At which biaxial strain in the (0001) plane does the maximum zone-centre phonon frequency without LO shift of Ge (P6_3/mmc) come to 286.4 cm⁻¹ within 1.0 cm⁻¹? This was determined from a series of PBEsol calculations performed with VASP. Runs are available at -2, -1, 0, +1 and +2 % and at no other settings.

A calculation at +1 % gives a value of 275.2 cm⁻¹. The result is under the target. A second calculation at +2 %, performed to find out which direction to follow, gives 270.4 cm⁻¹. The last two values, joined by a straight line, point to about -1.3 %. Since -1 % is the closest available setting, it was used next and gives 286.2 cm⁻¹. With the target of 286.4 cm⁻¹ now matched within the tolerance, the search ends after three runs.